### Screening crystals of space group Pnma for a target mean nearest-neighbour distance

This search covers 11 crystals of space group Pnma, and the aim is a mean nearest-neighbour distance of 2.4550 Å within 0.0500 Å. Candidates are calculated one by one with r2SCAN in VASP.

Already known for all candidates, the mean atomic mass is listed below.

```
candidate,mean atomic mass (u)
CsPbI3,144
Ca2Cu,48
BaPb2,184
AuAsS,101
FeP,43
YPt,142
LuGaO3,59
HfSi,103
Co2B,43
CoP,45
CsSnBr3,98
```

Guiding the choice is a trend seen in earlier results for crystals of space group Pnma, where a higher mean atomic mass mostly goes with a larger mean nearest-neighbour distance.

The first candidate is BaPb2, with a mean nearest-neighbour distance of 3.2790 Å.

This is too high, so a crystal with a lower mean atomic mass is next: AuAsS, with 101 u. It gives 2.3049 Å.

According to a straight line through the last two points, a mean atomic mass of about 114 u should meet the target. The closest remaining choice, HfSi at 103 u, gives 2.5760 Å.

Here the screening comes to an end with no hit. The rule behind the search, together with the results so far, calls for a mean atomic mass between 101 u and 103 u, and the list of untried candidates holds none in that range. With 2.5760 Å, the value for HfSi was the closest.